Using PBE in CP2K 2026.2, we search for the thickness of a film with (110) faces at which the surface energy of RuGe (CsCl type) equals 1.301 J/m² to within 0.002 J/m². The calculations, however, can be carried out only at 4.3, 8.6, 12.9 and 17.2 Å, so any answer has to come from among these settings.

At 12.9 Å, the first calculation gives a value of 1.296 J/m². Since the result is too low and one point does not reveal the direction, we try 17.2 Å next and obtain 1.281 J/m². The direction was wrong, so we move to the other side, to 8.6 Å, and find 1.301 J/m². This meets the target of 1.301 J/m² within the tolerance, which brings the search to an end.